Among 11 crystals of four elements, I looked for one with a longitudinal speed of sound of 6.73 km/s, give or take 0.10 km/s. Each candidate was calculated separately with PBE in the unnamed code.

The table below lists the volume per atom of each candidate, as known from earlier calculations.

| candidate | structure | volume per atom (Å³) |
|---|---|---|
| BaCaRu2O6 | Fm-3m | 12.6 |
| Sc2TaNbO8 | P2 | 11.9 |
| ZnAlInSe4 | I-4 | 26.5 |
| NiPd2IrGe2 | P2_1/m | 14.9 |
| Sc3Zn2GaO8 | R-3m | 11.8 |
| Sc4Se2SO3 | C2 | 17.0 |
| MgHgTeSe | R3m | 31.9 |
| Sc3GaIn2N6 | R3 | 14.5 |
| Sr3MgNb2O9 | P-3m1 | 13.2 |
| CaTiTeO2 | P3m1 | 16.8 |
| Sb4Te4SeS | Pm | 33.0 |

For crystals of four elements, earlier results suggest that those with a larger volume per atom mostly have a lower longitudinal speed of sound. That helps narrow down which candidate to try. The first candidate is MgHgTeSe, and its longitudinal speed of sound comes out at 3.15 km/s. Since the result is below the target, I picked a crystal with a smaller volume per atom, NiPd2IrGe2 with 14.9 Å³, and got 4.41 km/s. The value falls short, so the search moves to a smaller volume per atom. Sc3Zn2GaO8, with 11.8 Å³, comes out at 7.27 km/s. Drawing a straight line through the previous two points, the target should be near a volume per atom of 12.4 Å³. The nearest remaining candidate is BaCaRu2O6, at 12.6 Å³, which gives 6.47 km/s. Too low means going to a smaller volume per atom. For Sc2TaNbO8 (volume per atom 11.9 Å³) the result is 6.77 km/s. This one meets the target of 6.73 km/s, so the search ends here after five runs.